**Crystals of space group P2/m: locating a crystal with a chosen transverse speed of sound**

This search covers 12 crystals of space group P2/m. We seek a transverse speed of sound of 2.768 km/s within 0.060 km/s. Each candidate is calculated in turn with SevenNet-l3i5 in SevenNet. The mean atomic mass is known for every candidate. It is listed below.

| candidate | mean atomic mass (u) |
|---|---|
| HfZn4SnO8 | 49.1 |
| WMo3 | 117.9 |
| SrNb2C2 | 59.5 |
| Al7Co3Ni2Pt2 | 62.4 |
| FeCo2Ni | 58.1 |
| CoNi2IrSi8 | 49.4 |
| Co2NiCu | 60.0 |
| YScIn2N4 | 52.4 |
| ScGaSnO5 | 39.2 |
| TiMo3 | 83.9 |
| HfTiMo2 | 104.6 |
| MnCoNi2 | 57.8 |

For crystals of space group P2/m, mean atomic mass and transverse speed of sound mostly move in opposite directions in earlier results. A higher mean atomic mass therefore suggests a lower transverse speed of sound.

A first calculation, for MnCoNi2, gives 3.169 km/s.

Since the value is too high, we try Al7Co3Ni2Pt2. Its mean atomic mass of 62.4 u is higher. The result is 2.208 km/s.

Below the target, the search moves to a lower mean atomic mass and takes FeCo2Ni (58.1 u). This gives 2.807 km/s.

The tolerance is met. The search is complete after three runs.